A target band gap among crystals of space group C2

This section looks for a crystal among 10 crystals of space group C2 whose band gap is 6.923 eV, give or take 0.200 eV. Candidates are calculated one by one with HSE06@PBE in GPAW 26.7.0. Before these calculations, all structures were relaxed with PBE. Each candidate's mean atomic mass is known in advance, as the following table shows.

| candidate | mean atomic mass (u) |
|---|---|
| TeSe5 | 87 |
| ZnHg2Se3 | 117 |
| YInSi2O7 | 34 |
| Al5Sb2As2P | 56 |
| GaAlAs2 | 62 |
| Ge6Te3Se2S | 84 |
| Ga4P3F3 | 43 |
| HfSi3O8 | 33 |
| AlGa2P3O12 | 25 |
| LaYSi2O7 | 36 |

Looking at earlier results for crystals of space group C2, a higher mean atomic mass usually comes with a smaller band gap. The search makes use of this. The first candidate is ZnHg2Se3, with a band gap of 1.669 eV. That is too low, so we turn to a crystal with a lower mean atomic mass: Al5Sb2As2P, whose mean atomic mass is 56 u. It gives 1.833 eV. With the result below the target, we try HfSi3O8, whose mean atomic mass of 33 u is lower. Its result is 6.816 eV. This is the crystal we were looking for, so the search stops here.